**A search of crystals of four elements for a target estimated Vickers hardness**

In this example we ask which of 11 crystals of four elements has an estimated Vickers hardness of 4.3 GPa, within 0.2 GPa. The estimated Vickers hardness is calculated for one candidate at a time, using PET-OMat-S in UPET 0.3.1. Before we begin, it is helpful to see the volume per atom of each candidate. The values in the table come from earlier calculations.

```
candidate             volume per atom (Å³)
GaIn4As3P2 (R3m)                      27.2
Al2Ga2InP5 (R3m)                      21.9
Ga3In4Sb6As (R3m)                     32.7
AlInAsP (Pmm2)                        24.8
B7As2P3N2 (Imm2)                      10.6
AlGa2Sb2P (P3m1)                      27.0
Ga2In4Sb3As3 (P-4m2)                  30.9
Al3GaIn2As6 (P3m1)                    25.5
GaIn5Sb5As (Cm)                       34.2
AlGa2In3As6 (P1)                      26.5
Al2BAsP2 (I-4m2)                      18.3
```

Earlier results for crystals of four elements show that those with a larger volume per atom mostly have a lower estimated Vickers hardness. We use this trend to guide our choice.

A first calculation is made for AlGa2Sb2P. The result is 4.8 GPa.

We are above the target, so we look for a larger volume per atom. The choice falls on GaIn4As3P2, with 27.2 Å³, which gives 4.3 GPa.

This is the crystal we were looking for, and the search ends here after two runs.